Cu6PtIr3 (P-6m2): finding the pressure that gives a chosen volume per atom

Which pressure brings the volume per atom of Cu6PtIr3 (P-6m2) to 12.465 Å³, within 0.020 Å³? Calculations with PBEsol, carried out in the unnamed code, settle this. The available runs are limited to 0, 2, 4, 6 and 8 GPa.

The search starts at 6 GPa, where the value is 12.547 Å³. The value so far is too high. It is known that pressure lowers the volume per atom. The next setting is therefore 8 GPa, on the side this points to. It gives 12.453 Å³. The result of 12.453 Å³ at 8 GPa meets the target. In total, two runs were needed.